Finding a crystal with a chosen minimum direct gap among crystals that contain nitrogen

Among 11 crystals that contain nitrogen, one with a minimum direct gap of 0.46 eV (tolerance 0.10 eV) is sought. Candidates are calculated one after the other with PBEsol in GPAW 26.7.0. The following table lists the candidates together with their known mean atomic mass.

```
candidate,structure,mean atomic mass (u)
Be3NF3,Pm-3m,14
AlIn2N3,C2/c,50
Sr3BiN,Pm-3m,97
InAlN2,I-42d,42
Al5GaN6,Pm,24
Sc5InN6,Cmmm,35
Mg2GeSnN4,Pc,37
SiGe5N8,R-3m,36
Sc3InN4,I4/mmm,38
GeSn2N4,P2_1/m,52
La8Te3Se3N4,Pm,99
```

Since earlier results for crystals that contain nitrogen show that a higher mean atomic mass mostly goes with a smaller minimum direct gap, the mean atomic mass serves as a guide in this search. For Mg2GeSnN4, the first crystal calculated, the result is 1.82 eV. The result lies above the target. We therefore move to a higher mean atomic mass and calculate GeSn2N4 (52 u), which yields 0.55 eV. This is the crystal that was looked for, so the search ends here.